This search finds the biaxial strain in the (0001) plane that gives Ga2Ge2Te5 (P-3m1) an in-plane stress of 0.80 GPa, within 0.20 GPa. Each run is an LDA calculation in CP2K 2026.2. Calculations are available only at -2, -1, +1 and +2 %.

A first calculation at -1 % returns -0.96 GPa. It is known that more stretching needs more tensile stress. The value so far is too low, so the search continues with +2 %, which yields 1.53 GPa. By a linear estimate the target lies at about +1.1 %. The run at +1 %, the nearest setting, gives 0.83 GPa. This is within the tolerance, so the search ends.